# Searching among crystals that contain indium for a chosen formation energy

Which of 11 crystals that contain indium has a formation energy of -0.390 eV/atom, within 0.090 eV/atom? The formation energy is calculated with PBEsol in CP2K, one candidate at a time.

The table below lists the candidates together with their mean nearest-neighbour distance, as obtained in earlier calculations.

```
candidate        structure  mean nearest-neighbour distance (Å)
AlIn3Sb2P2            Pmm2                                 2.60
InCoTeSe              P3m1                                 2.62
Al2In4B2Sb3As5          C2                                 2.39
InAu3                 Pmm2                                 2.89
InCd3           Cu3Au type                                 3.16
NbInO4               P-4m2                                 2.03
ScInSi2O7               C2                                 1.73
LuInPd2            Heusler                                 2.87
ZnIn2S4               Aem2                                 2.40
Al2GaInAs3N           Amm2                                 2.26
In8Te3SO8           P4/mmm                                 2.40
```

Previous results for crystals that contain indium reveal that the mean nearest-neighbour distance and the formation energy tend to rise together, those with a larger mean nearest-neighbour distance mostly having a higher formation energy. This helps to narrow the search. For ScInSi2O7, the first crystal examined, the result is -2.740 eV/atom. Since the value is too low, the next candidate should have a larger mean nearest-neighbour distance. LuInPd2, with 2.87 Å, gives -0.869 eV/atom. Linear estimation gives a mean nearest-neighbour distance of about 3.16 Å for the target. Among the candidates left, InCd3 lies nearest at 3.16 Å, and its result is 0.030 eV/atom. The target should lie near a mean nearest-neighbour distance of 3.02 Å, by a straight line through the last two results. InAu3 has 2.89 Å, the nearest value left. The calculation gives -0.099 eV/atom. The search ends without a candidate to propose. Its guiding rule and the values computed so far narrow the mean nearest-neighbour distance of the desired crystal to the range from 2.87 Å to 2.89 Å, and no candidate left untried falls inside it. Of the crystals examined, InAu3 came closest, at -0.099 eV/atom.